Searching sheets that contain oxygen for a target ionisation energy

The question here is which of 9 sheets that contain oxygen has an ionisation energy of 4.7 eV, within 0.2 eV. The ionisation energy is calculated with HSE03 in VASP 6.6.1, one candidate at a time. The crystal structures were relaxed beforehand with a different method, PBE.

Earlier calculations give the band gap for every candidate, as shown in the following table.

```
candidate,band gap (eV)
CaHgH4O4,3.039
ZnO,1.954
CaZnH4O4,4.131
CdO,0.889
SnO2,3.838
PbO,3.162
HfO2,6.237
CaCdH4O4,4.072
CaMgH4O4,4.626
```

We rely on a trend seen in earlier results for sheets that contain oxygen. Those with a larger band gap mostly have a higher ionisation energy.

Starting with PbO, we obtain 5.0 eV.

Since the result exceeds the target, the next choice is ZnO, whose band gap of 1.954 eV is smaller. It yields 5.1 eV.

This did not go as the rule of thumb suggested: ZnO is further from the target. The band gap is only part of the picture, so we continue. Since the result exceeds the target, the next choice is CdO, whose band gap of 0.889 eV is smaller. It yields 4.8 eV.

So this is the crystal that was looked for, and no further candidates need to be checked.